# Selection from crystals of three elements by shear modulus

Which of 11 crystals of three elements has a shear modulus of 216.4 GPa, within 7.0 GPa? Candidates were calculated one at a time with PET-OMat-S in UPET 0.3.1.

The candidates, with their mean nearest-neighbour distance from earlier calculations, were as follows.

\begin{tabular}{lrr}
\hline
candidate & structure & mean nearest-neighbour distance (Å) \\
\hline
KBiO3 & cubic perovskite & 2.323 \\
HfTa3C4 & Pm-3m & 2.257 \\
AlCu2Sn3 & Fmm2 & 2.763 \\
Ru2MoSi6 & Immm & 2.507 \\
Mn5Fe3Pt8 & Amm2 & 2.701 \\
BaMnPb2 & I4/mmm & 3.146 \\
TaSi4Ge5 & Cm & 2.429 \\
Ta2Nb3N5 & P-6m2 & 2.236 \\
CoPd2Si6 & I4/mmm & 2.412 \\
TiNbCo4 & R3m & 2.484 \\
Ag4TeSe5 & I4/m & 2.726 \\
\hline
\end{tabular}

For crystals of three elements, a larger mean nearest-neighbour distance had mostly gone with a lower shear modulus in earlier results, and this was used to decide which candidate to try.

The calculation for Ag4TeSe5, taken first, gave 19.8 GPa.

Since the value fell short of the target, HfTa3C4, with its smaller mean nearest-neighbour distance of 2.257 Å, was taken next, giving 184.9 GPa.

The value was below the target. A smaller mean nearest-neighbour distance was needed, and Ta2Nb3N5, at 2.236 Å, gave 218.6 GPa.

This crystal met the target within the tolerance, so the search ended here.